The work function of films that contain oxygen and the search for a target value

Among 10 films that contain oxygen, we looked for a work function of 3.9 eV, within 0.1 eV. The work function was computed with PBEsol in SIESTA 5.4.2 for one candidate at a time. We list below the mean nearest-neighbour distance of each candidate. The values come from earlier calculations.

```
candidate,crystal structure,film,mean nearest-neighbour distance (Å)
Sr2CrO4(001),I4/mmm,19.1 Å,2.085
TiNbO4(100),Cmmm,6.6 Å,1.902
Li2CuO2(010),Immm,5.5 Å,1.918
Ba2CuO3(010),Immm,4.1 Å,2.116
VGeO4(010),Cmmm,12.9 Å,1.864
CsO2(001),I4/mmm,10.7 Å,1.859
LiTiO2(110),P4/mmm,6.3 Å,1.970
Mn2FeO3(110),–,"9 Å, Fe at the surface",2.057
FeCoNiO3(001),–,"13 Å, Co at the surface",2.062
WO2(100),rutile,7.5 Å,1.939
```

We guided the choice by a trend seen in earlier results for films that contain oxygen. Those with a larger mean nearest-neighbour distance mostly show a smaller work function. Ba2CuO3(010) was calculated first. It gives 2.6 eV. The result falls short of the target. Mn2FeO3(110), with its smaller mean nearest-neighbour distance of 2.057 Å, gives 3.7 eV. To raise the result, we chose LiTiO2(110), whose mean nearest-neighbour distance is smaller (1.970 Å). This gives 2.3 eV. With LiTiO2(110), the value moved away from the target. The mean nearest-neighbour distance is therefore not all that matters, and we continued the search. To raise the result, we chose CsO2(001), whose mean nearest-neighbour distance is smaller (1.859 Å). This gives 4.0 eV. This is the crystal that was sought.